Tuning the lattice parameter c of LiCuO2 (C2/m) by pressure

Task: find the pressure at which the lattice parameter c of LiCuO2 (C2/m) reaches 5.451 Å, within 0.005 Å. Calculations with PBEsol in VASP. Runs are available only at 0, 2.5, 5 and 10 GPa.

At 0 GPa: 5.505 Å. 5 GPa was chosen next because pressure usually shortens the lattice parameters and the value so far is too high. It gives 5.450 Å.

At 5 GPa: 5.450 Å. Meets 5.451 Å. Search closed after two runs. Exactly 5.451 Å would lie near 4.91 GPa, interpolating between the runs.